Using UPET 0.3.1 with PET-MAD-S 1.6, we search for the biaxial strain in the (001) plane that brings the in-plane stress of Nb3WO8 (P2/m) to 1.80 GPa within 0.40 GPa. The accessible settings are restricted to -2, -1, +1 and +2 %.

We begin at -2 % and obtain -4.39 GPa. Because more stretching needs more tensile stress, a value that is too low points to -1 %. It gives -1.79 GPa.

Linear estimation puts the target at about +0.4 %. The nearest setting available is +1 %, giving 1.89 GPa. This satisfies the tolerance, and the search is complete after three runs.